The question addressed here is at which biaxial strain in the (0001) plane the density of ScInN2 (P3m1) comes to 5.41 g/cm³ within 0.01 g/cm³. Calculations with PBEsol in VASP provide the answer. Runs can be carried out at -3, -2, -1 and 0 %, and at no other setting.

A first calculation at 0 % yields 5.27 g/cm³. The value obtained so far is too low. Since stretching a crystal usually lowers its density, the next run uses -2 %, which gives 5.36 g/cm³. Following a straight line through the two latest results leads to about -3.1 %. The nearest setting, -3 %, produces 5.41 g/cm³. With the result inside the tolerance, the search is complete after three runs.